To find the share of Ba replaced by Sr at which the lattice parameter c of BaO (NiAs type) comes to 6.3051 Å (within 0.0200 Å), I did a series of mBEEF calculations with VASP. For the setting itself, the options are limited to 0, 33.3, 66.7, 83.3 and 100 %.

First I tried 66.7 % and got 6.3559 Å. The value was above the target, so I added a run at 100 % to see the direction. That gave 6.2403 Å. A straight line through the last two runs reaches the target at about 81 %. The nearest setting available is 83.3 %, which gave 6.3008 Å. That was close enough, so the search ended after three runs.